I looked for a band gap of 1.061 eV, within 0.050 eV, among 13 crystals that contain phosphorus. Each candidate was calculated in turn, using PBE in GPAW 26.7.0. The structures were relaxed first, with PBEsol. These calculations used them as they were.

The mean atomic mass is already known for every candidate. Here it is:

```json
[
  {"candidate": "Al2GaAs2P", "structure": "P3m1", "mean atomic mass (u)": 50.75},
  {"candidate": "MgSiP2", "structure": "I-42d", "mean atomic mass (u)": 28.58},
  {"candidate": "In6Sb2AsP3", "structure": "Pm", "mean atomic mass (u)": 91.69},
  {"candidate": "Ge2SnPbAs2P2", "structure": "Cm", "mean atomic mass (u)": 85.37},
  {"candidate": "P2TeSe", "structure": "R-3m", "mean atomic mass (u)": 67.13},
  {"candidate": "AlGa2As2P", "structure": "Cm", "mean atomic mass (u)": 57.87},
  {"candidate": "B2SbP", "structure": "P-4m2", "mean atomic mass (u)": 43.59},
  {"candidate": "WPO5", "structure": "P4/nmm", "mean atomic mass (u)": 42.12},
  {"candidate": "In4Sb3P", "structure": "Pmm2", "mean atomic mass (u)": 106.94},
  {"candidate": "AlGaTlP3", "structure": "Imm2", "mean atomic mass (u)": 65.67},
  {"candidate": "GaInP2", "structure": "P-4m2", "mean atomic mass (u)": 61.62},
  {"candidate": "VPO5", "structure": "P4/nmm", "mean atomic mass (u)": 23.13},
  {"candidate": "Al2In3As2P3", "structure": "Cm", "mean atomic mass (u)": 64.12}
]
```

Among crystals that contain phosphorus, a higher mean atomic mass mostly goes with a smaller band gap. That guides the choice here.

1. First up was In6Sb2AsP3. The result was 0.000 eV.
2. The result was below the target. So I went to a lower mean atomic mass and chose Al2GaAs2P (50.75 u). That gave 1.290 eV.
3. A straight line through the last two results puts the target at a mean atomic mass of about 58.02 u. Of those left, AlGa2As2P comes nearest, at 57.87 u. It gave 1.372 eV.
4. The rule of thumb failed for AlGa2As2P. Its result moved away from the target, so mean atomic mass doesn't decide everything. The search went on. Since the result is too high, a higher mean atomic mass is required. The candidate P2TeSe (67.13 u) gives 0.000 eV.
5. Drawing a straight line through the last two points gives a mean atomic mass of roughly 59.97 u. GaInP2, at 61.62 u, is the nearest one left. It gave 1.043 eV.

That matches 1.061 eV within the tolerance. This is the one. It took five runs.